Screening films with (001) faces for a wanted ionisation energy

Which of these 13 films with (001) faces has an ionisation energy of 7.26 eV, to within 0.10 eV? We work through them one at a time with PBEsol in GPAW 26.7.0.

From earlier calculations we already know the mean nearest-neighbour distance of every candidate. Here they are:

```
candidate      crystal structure                     film  mean nearest-neighbour distance (Å)
MgF2(001)                 rutile                    7.6 Å                               1.9241
Mg3Ge2O5(001)                  –  10 Å, Ge at the surface                               2.0701
SnPb2S3(001)                Immm                   12.4 Å                               2.7229
Zn3AsP5(001)                   –  14 Å, As at the surface                               2.2399
CsBSe3(001)               P2_1/c                   11.8 Å                               2.3386
RbBr(001)                      –  10 Å, Rb at the surface                               3.4034
ZnBi(001)                   Pbca                    8.3 Å                               2.6143
GeO2(001)               P4_12_12                    7.2 Å                               1.7334
RbCl(001)              rock salt                    6.5 Å                               3.2203
K4NaCl5(001)                I4/m                    6.1 Å                               2.9350
ZrTiO4(001)               I4_1/a                   10.4 Å                               1.8853
YNbO4(001)                  P2/c                   10.5 Å                               1.9310
ZrSiO4(001)               I4_1/a                    7.8 Å                               1.7415
```

Among films with (001) faces, a larger mean nearest-neighbour distance mostly goes with a lower ionisation energy, according to earlier results. This tells us where to look first.

We start with GeO2(001), which gives 8.08 eV.

To bring the value down we choose a larger mean nearest-neighbour distance: Mg3Ge2O5(001) has 2.0701 Å and gives 5.07 eV.

Drawing a straight line through the last two points, we expect the target near a mean nearest-neighbour distance of 1.8251 Å. So we take ZrTiO4(001) (1.8853 Å) and get 7.41 eV.

Fitting a straight line to the last two results gives an estimated mean nearest-neighbour distance of 1.8971 Å. MgF2(001), at 1.9241 Å, is the best match left. It yields 7.77 eV.

With MgF2(001) we went further from the target instead of closer. The mean nearest-neighbour distance clearly does not decide everything, but we continue. To bring the value down we choose a larger mean nearest-neighbour distance: YNbO4(001) has 1.9310 Å and gives 7.22 eV.

That meets the target of 7.26 eV within the tolerance, and the search stops here.